The band gap of crystals that contain boron: looking for a match

Which of 10 crystals that contain boron has a band gap of 1.0 eV, within 0.2 eV? The band gap is calculated with LAK in VASP, one candidate at a time. All structures entered the calculations already relaxed, the relaxation having been done with PBE.

As a guide, the following table gives the mean atomic mass of each crystal, already known.

| candidate | mean atomic mass (u) |
|---|---|
| Ga4BAs5 (R3m) | 66.43 |
| Al5BN6 (R32) | 19.15 |
| Fe5SiB2 (I4/mcm) | 41.12 |
| YAl2BN4 (Pm) | 26.21 |
| B2SbAs (P3m1) | 54.58 |
| ScAl2BN4 (Pm) | 20.72 |
| B2SbAs (R3m) | 54.58 |
| Ga2InBN4 (P3m1) | 40.14 |
| Hf6Sn2B (P-62m) | 146.57 |
| ScGa2B3As6 (P3m1) | 55.53 |

Previous results for crystals that contain boron reveal that the mean atomic mass and the band gap tend to move in opposite directions, those with a higher mean atomic mass mostly having a smaller band gap. This helps to narrow the search.

The first calculation, for Ga4BAs5, yields 0.2 eV. The result falls short of the target, and the search turns to a lower mean atomic mass. The choice is B2SbAs (P3m1), at 54.58 u, which yields 1.0 eV. The result identifies this crystal as the one sought, which concludes the search.